Finding the right strain along [11-20] under uniaxial stress for a target transverse strain of SiGe2Sn (P3m1)

The question here: at what strain along [11-20] under uniaxial stress does the transverse strain of SiGe2Sn (P3m1) reach -0.49 %, within 0.05 %? We answer it with r2SCAN calculations in the unnamed code. In this set of calculations, runs are possible at -2.4, -1.2, +1.2 and +2.4 % and nowhere in between.

At -1.2 %, the first result is 0.24 %. We are too high at the moment. Recall that a crystal that is stretched in one direction usually shrinks across it. Following that, we try +2.4 % next, which gives -0.49 %. This is within the tolerance, and no further runs are needed.